Screening crystals of space group P-3m1 by density

Calculations with PBE in VASP 6.6.1, made for one candidate at a time, are to find which of 13 crystals of space group P-3m1 has a density of 9.93 g/cm³, within 0.30 g/cm³. The candidates and their known mean atomic masses are as follows.

```
candidate  mean atomic mass (u)
MnCo2N2                      40
CuAu2Cl3                     94
MgCd5O6                      57
MoH6                         15
NaAl5O2                      24
Hf4C                        145
ScAl2N3                      23
Ti3C                         39
Cd2As3                       90
Au3Br2                      150
Mg5Se2                       40
NbAg4                       105
MgCd3Se2                     87
```

The choice of candidates rests on earlier results for crystals of space group P-3m1: in these, a higher mean atomic mass usually comes with a higher density.

The first candidate is Hf4C, whose density comes out as 12.74 g/cm³. The value exceeds the target, so the search moves to a lower mean atomic mass, taking CuAu2Cl3 (94 u). Its result is 7.92 g/cm³. A straight line through the last two results puts the target at a mean atomic mass of about 115 u. Among the crystals left, NbAg4 comes nearest, with 105 u, and it gives 9.80 g/cm³. With this result the search is complete after three runs, and this crystal is the one sought.